## A search of crystals that contain scandium for a chosen mean nearest-neighbour distance

Which of 13 crystals that contain scandium comes to a mean nearest-neighbour distance of 2.2360 Å, give or take 0.0300 Å? To find out, MACE-MPA-0 calculations in MACE are run for one candidate at a time.

The following table lists the candidates with the mean atomic mass of each, taken as known.

| candidate | structure | mean atomic mass (u) |
|---|---|---|
| YSc2AlO6 | P-6m2 | 30.2 |
| Sc4Ga2Ge3O15 | Cc | 32.4 |
| ScInO3 | cubic perovskite | 41.6 |
| YScNb2O8 | I-4 | 37.3 |
| MgScPtSi | P6_3mc | 73.1 |
| ScNi4N5 | P4/mmm | 35.0 |
| ScCo6Ge6 | P6/mmm | 64.2 |
| Sc3BiO6 | R-3 | 44.0 |
| ScInSiGeO7 | P1 | 33.9 |
| Sc2PbB2Se7 | R32 | 72.6 |
| Sr2ScMnO5F | Pmmm | 37.4 |
| Sc5Pb3 | P6_3/mcm | 105.8 |
| ScAl2InCd2O8 | Pm | 40.5 |

Earlier results for crystals that contain scandium show that those with a higher mean atomic mass mostly have a larger mean nearest-neighbour distance, and this guides the choice of candidates. The search opens with MgScPtSi, for which the result is 2.6595 Å. That is too high, so a crystal with a lower mean atomic mass is chosen next: ScInO3, whose mean atomic mass is 41.6 u. It gives 2.2165 Å. This meets the target of 2.2360 Å within the tolerance, so this crystal is the match, after two runs.